Finding the biaxial strain in the (0001) plane that gives YCu5 (P6/mmm) a chosen volume per atom

This section describes a search for the biaxial strain in the (0001) plane that brings the volume per atom of YCu5 (P6/mmm) to 13.76 Å³, within a tolerance of 0.01 Å³. All runs used LDA in VASP. Only the settings -1.5, -1, -0.5 and 0 % are accessible in these calculations.

Starting at 0 %, we obtain 13.83 Å³. At this point the value is too high. It is known that stretching a crystal usually gives it more volume. Following this, we chose -1 %, which gives 13.69 Å³.

Fitting a straight line to the last two points gives an estimate of about -0.50 %. The next run is at the nearest available setting, -0.5 %, and gives 13.76 Å³. With this, the target of 13.76 Å³ is met within the tolerance, and the search is finished after three runs.